### Si2GeSn (P3m1): finding the share of Si replaced by Ga that gives the wanted lattice parameter c

Goal: a lattice parameter c of 6.8482 Å for Si2GeSn (P3m1), within 0.0030 Å, by adjusting the share of Si replaced by Ga. Calculations: GFN1-xTB, tblite. The only settings available for runs are 0, 5.56, 12.5 and 25 %.

At 5.56 % the result is 6.8410 Å.

Too low so far. With only one point the direction is unclear, so the second run is at 25 %, giving 6.9743 Å.

The results at 5.56 % and 25 % fall on either side of the target. A run at 12.5 % gives 6.8573 Å.

The search ends without a match. The target of 6.8482 Å lies between the results for 5.56 % and 12.5 %, which are neighbouring settings, but neither is within the tolerance. The closest is 5.56 %, with 6.8410 Å. A straight line between the two results reaches the target at about 8.6 %.